How the pressure was adjusted to set the lattice parameter a of PbTiO3 (cubic perovskite)

We searched for the pressure at which PbTiO3 (cubic perovskite) had a lattice parameter a of 3.9095 Å, allowing a deviation of 0.0030 Å. All runs used PET-OMat-S+D3(BJ) in UPET 0.3.1. We could only run calculations at 0, 2.5, 5 and 10 GPa, so we limited the search to these settings.

The first run, at 0 GPa, gave 3.9440 Å.

At this point the value was too high. We knew that pressure usually shortens the lattice parameters, so we chose 5 GPa as the next setting, on the side that this pointed to. It gave 3.9091 Å. Since this was close enough to the target of 3.9095 Å, no further runs were needed.